At which pressure does the lattice parameter a of Ti2CuAuSi4 (P-4m2) come to 3.5904 Å, within 0.0040 Å? Calculations with PBEsol, carried out in the unnamed code, are used to answer this. A run may be performed at each of the settings 0, 5, 10 and 15 GPa, but at no other setting.

A first run is made at 15 GPa. It gives 3.5332 Å.

It is known that pressure usually shortens the lattice parameters. As the value so far is too low, the next setting lies on the side this indicates, and the run at 10 GPa gives 3.5588 Å.

A linear estimate from the last two results places the target at about 3.8 GPa. The closest setting available, 5 GPa, gives 3.5876 Å.

This result is acceptable within the tolerance, which ends the search.